# Tuning the work function of TaNb2N3 (P-6m2) through the thickness of a film with (11-20) faces

We want to find the thickness of a film with (11-20) faces at which the work function of TaNb2N3 (P-6m2) reaches 4.261 eV, within 0.009 eV. To answer this, we run PBEsol calculations in Quantum ESPRESSO. The settings open to us are limited to 4.4, 5.9, 7.3 and 8.8 Å, so only these can be considered.

The first run, at 4.4 Å, gives 4.005 eV.

Since the first run sat at an extreme setting and gave too low a value, only one direction is left to search. The next run used 5.9 Å. It gave 4.197 eV.

The direction was right, but the target is not yet reached. Going on to 8.8 Å, we obtain 4.263 eV.

The value at 8.8 Å, 4.263 eV, lies within the tolerance, and we stop here after three runs.

To close, the runs are set out below in the sequence in which they were done.

| thickness (Å) | work function (eV) |
|---|---|
| 4.4 | 4.005 |
| 5.9 | 4.197 |
| 8.8 | 4.263 |